Target: band gap on the k-point mesh of 1.2 eV, tolerance 0.1 eV, among 8 crystals of space group I-42m that contain fluorine. Band gap on the k-point mesh is computed per candidate, using PBE+U in VASP 6.6.1. A gap below 0.1 eV counts as zero. Mean atomic mass is already known for all candidates:

```
candidate,mean atomic mass (u)
Mg2VF8,22.87
Fe4Hg3O6F6,54.48
ErMn2F8,39.01
KNi3F10,28.94
GdMn2F8,38.10
YCo2F8,32.61
RbFe3F10,31.64
NaFe3F10,27.18
```

For crystals of space group I-42m that contain fluorine, a higher mean atomic mass has mostly gone with a smaller band gap on the k-point mesh in earlier results. That trend steers the selection.

Run 1, NaFe3F10: 3.1 eV. Result too high. Next candidate GdMn2F8, mean atomic mass 38.10 u, higher than before. Result 0.0 eV. Linear estimate: mean atomic mass near 33.87 u. YCo2F8, at 32.61 u, is nearest among those left and gives 0.0 eV. Result too low. Next candidate KNi3F10, mean atomic mass 28.94 u, lower than before. Result 1.2 eV. Match found after four runs: this is the crystal that was sought.